Our target is a volume per atom of 12.27 Å³ for Ge2N2O (Cmc2_1), with a tolerance of 0.10 Å³. The setting we vary is the share of Ge replaced by Si, and each run uses SevenNet-0+D3(BJ) in SevenNet 0.13.0. In this workflow the setting can take the values 0, 25, 50, 75 and 100 % and nothing in between.

Our first setting is 25 %. The result is 13.32 Å³. The value is too high. With only one run we cannot tell the direction, so we try 75 % next and get 12.34 Å³. Since this is close enough to 12.27 Å³, within the tolerance, no further runs are needed. The search took two runs in total.